Question: at which biaxial strain in the (100) plane does the in-plane stress of Zr3HfO8 (Pmm2) come to 5.42 GPa, within 0.60 GPa? I answer it with PBEsol calculations in VASP. I have no settings other than -2, -1, +1 and +2 % to work with.

The first run, at −1 %, gives −3.21 GPa. I need to correct a value that is too low. Given that more stretching needs more tensile stress, the setting to try is +1 %. It yields 2.83 GPa. Drawing a straight line through the last two results, I expect the target at about +1.9 %. At +2 %, the nearest setting, the result is 5.26 GPa. This result is within the tolerance, so no further runs are needed.